## Determination of the biaxial strain in the (001) plane that gave LaC2 (I4/mmm) the wanted density

At which biaxial strain in the (001) plane does the density of LaC2 (I4/mmm) come to 5.423 g/cm³, within 0.020 g/cm³? PBEsol calculations in the unnamed plane-wave code were used to find out. The calculations could be set up at -1.2, 0, +1.2 and +2.4 % and at no other settings.

The search started at 0 %, which gave 5.473 g/cm³.

Because stretching a crystal usually lowers its density, and because the value so far was too high, the search continued with +1.2 %. This run gave 5.353 g/cm³. The search ended without a match. 0 % and +1.2 % were adjacent settings whose results bracketed 5.423 g/cm³, yet both fell outside the tolerance. 0 % came closest at 5.473 g/cm³, and a straight line between the two results reached the target at roughly +0.5 %.